Finding the strain along a shortest lattice vector under uniaxial stress that sets the minimum direct gap of Mo2Se3S (single layer)

We look for the strain along a shortest lattice vector under uniaxial stress that brings the minimum direct gap of Mo2Se3S (single layer) to 1.27 eV. A deviation of 0.01 eV is allowed. The method is RPBE, in VASP 6.6.1. The choice of setting is limited to 0, +1, +2 and +4 %.

First run: 0 %. Result: 1.42 eV. Run one used an end setting and came out too high. That leaves settings on one side only. Next is +1 %, which gives 1.39 eV. The last two runs give a straight line. It reaches the target at about +5.0 %. We run at +4 %, the nearest setting, and get 1.27 eV. The result is close enough to 1.27 eV. The search ends after three runs.